**Adjusting the thickness of a film with (11-20) faces to set the minimum direct gap of ZnHgTeSe (P3m1)**

The question here is at which thickness of a film with (11-20) faces the minimum direct gap of ZnHgTeSe (P3m1) reaches 0.821 eV, within 0.030 eV. We answer it with PBEsol+D3(BJ) calculations in GPAW 26.7.0. Before these calculations, the structures were relaxed with a different method, r2SCAN. Keep in mind that calculations can be run only at 6.5, 8.6, 10.8 and 12.9 Å, so the answer has to be one of these settings.

Our starting point is 6.5 Å, which gives 1.366 eV.

Because the first run already sat at the end of the range and came out too high, every remaining setting lies on one side of it. We therefore continued with 8.6 Å and obtained 1.117 eV.

We moved in the right direction, but not far enough. The next run is at 12.9 Å, further on, and gives 0.692 eV.

The target is now bracketed by 8.6 Å and 12.9 Å. A run at 10.8 Å, in between, gives 0.840 eV.

Since this is within the tolerance, we stop here.